# Finding the biaxial strain in the (0001) plane at which Si3SnC2 (P3m1) reaches a target density of states near the Fermi level

For Si3SnC2 (P3m1), a density of states near the Fermi level of 0.096 states/eV per atom is wanted, within 0.006 states/eV per atom. The biaxial strain in the (0001) plane that gives it is found from PBE calculations in SIESTA. Only the settings -2.4, -1.2, 0, +1.2 and +2.4 % are available for runs.

A first run at 0 % gives 0.080 states/eV per atom. The value is too low. Which way to go cannot be told from one run. A second run at -2.4 % gives 0.133 states/eV per atom.

The last two runs are joined by a straight line. It meets the target at about -0.7 %. At -1.2 %, the nearest setting, 0.109 states/eV per atom is found. Between -1.2 % and 0 %, no further settings are available. The target of 0.096 states/eV per atom falls between their results, but neither is within the tolerance. The closer value, 0.109 states/eV per atom, is given by -1.2 %. By a straight line between the two results, the target would be reached at about -0.7 %.

The following table shows all runs described so far. Earlier runs are placed first.

| strain (%) | DOS within 0.2 eV of the Fermi level (states/eV per atom) |
|---|---|
| 0 | 0.080 |
| -2.4 | 0.133 |
| -1.2 | 0.109 |